## Cd2SnO4 (Pbam): solving for the biaxial strain in the (100) plane that yields a given density

At what biaxial strain in the (100) plane does Cd2SnO4 (Pbam) reach a density of 7.504 g/cm³, to within 0.020 g/cm³? To find out, we run r2SCAN calculations in the unnamed plane-wave code at several settings. The settings available for a run are -2.4, -1.2, 0, +1.2 and +2.4 %, and nothing in between.

Our first setting is 0 %, which gives 7.621 g/cm³.

So far the value is too high, and stretching a crystal usually lowers its density. That points to +1.2 % as the next setting, and it gives 7.516 g/cm³. This meets the target within the tolerance. The search took two runs in total.